Selecting among crystals that contain phosphorus by band gap

Goal: a band gap of 1.482 eV, within 0.060 eV, among 9 crystals that contain phosphorus. Candidates are run singly with PBE+D3 in GPAW. The calculations used structures previously relaxed with PBE. The table gives the known mean atomic mass of every candidate.

| candidate | structure | mean atomic mass (u) |
|---|---|---|
| Ga2SbP | P3m1 | 73.0 |
| Ga6SbAs4P | R3 | 72.6 |
| LiPSe2 | Cc | 49.0 |
| HgPSe2 | R-3m | 97.4 |
| Al6SbAs4P | R3 | 51.2 |
| AlGa5P6 | P3m1 | 46.8 |
| K3P | P6_3/mmc | 37.1 |
| In3AsP2 | P3m1 | 80.2 |
| Al2InP2N | I-4m2 | 40.8 |

The choice is guided by earlier results for crystals that contain phosphorus: where the mean atomic mass is higher, the band gap is mostly smaller.

The first candidate is AlGa5P6, with a band gap of 1.670 eV. The value is too high. Al6SbAs4P, whose mean atomic mass is higher at 51.2 u, gives 1.455 eV. With this result inside the tolerance, this crystal is the answer. The search ends.